### Finding the biaxial strain in the (0001) plane at which ZrSnO3 (R3m) reaches a target volume per atom

For ZrSnO3 (R3m), where does the volume per atom hit 14.588 Å³, to within 0.010 Å³, as we vary the biaxial strain in the (0001) plane? We find out with PET-MAD-S 1.6+D3(BJ) in UPET. Keep in mind, though, that runs are possible at -1, -0.5, 0, +0.5 and +1 % and nowhere in between.

Beginning at 0 %, the result is 14.524 Å³. The value so far is too low, and since stretching a crystal usually gives it more volume, the next setting to try is +0.5 %, which gives 14.581 Å³. This lands close enough to 14.588 Å³, so we are done after two runs.